Among 11 crystals of space group P4mm, we look for one whose formation energy lies within 0.04 eV/atom of −0.37 eV/atom. The calculations use Quantum ESPRESSO at the PBE+D3(BJ) level, one candidate at a time.

Earlier calculations give the following values of mean nearest-neighbour distance for the candidates.

| candidate | mean nearest-neighbour distance (Å) |
|---|---|
| AuBiO2 | 2.31 |
| CuSbSe2 | 2.54 |
| Ba2CdSnH8 | 2.19 |
| Ba2HgSnH8 | 2.19 |
| AgBiO2 | 2.29 |
| CuBiO2 | 2.12 |
| Au2ICl | 2.82 |
| GaInO2 | 2.05 |
| Ca2H2BrCl | 2.50 |
| AuSbSe2 | 2.64 |
| AgSbO2 | 2.18 |

Earlier results for crystals of space group P4mm show that those with a larger mean nearest-neighbour distance mostly have a higher formation energy, and this guides the choice of the next candidate.

The first candidate is AgBiO2, with a calculated formation energy of −0.60 eV/atom. Too low. The next choice is AuBiO2, whose mean nearest-neighbour distance of 2.31 Å is larger, and it yields −0.35 eV/atom. That matches the target within the tolerance, and the search stops.